Our aim is a crystal with an effective electron mass of 0.6 mₑ, within 0.1 mₑ, among 10 crystals of four elements. We calculate candidates one after the other with PBE in CP2K 2026.2. All structures have already been relaxed with LDA, and we use them as they are. The candidates and their minimum direct gaps, known from earlier calculations, appear in the table.

```
candidate,minimum direct gap (eV)
YAlGaN3 (P3m1),1.459
Cs2In2Br3F3 (R3m),2.841
Cs2SnPbI6 (Pmc2_1),2.187
ScTaGe2O6 (Fm-3m),1.787
Sc3GaIn2N6 (C2/m),0.850
Cs2RbTaO8 (I-42m),3.789
ZrTiMn2O6 (R3),1.370
LuScAl2O6 (I-42m),3.063
AlGa2InAs4 (Cm),0.625
ZrTiGe2O6 (P4mm),2.384
```

The choice follows a trend from earlier results for crystals of four elements: where the minimum direct gap is larger, the effective electron mass is mostly larger. The first candidate is ScTaGe2O6, and its effective electron mass comes out at 0.3 mₑ. We are below the target and move to a larger minimum direct gap: Cs2SnPbI6, at 2.187 eV, yields 0.5 mₑ. This is the crystal in question, and the search ends after two runs.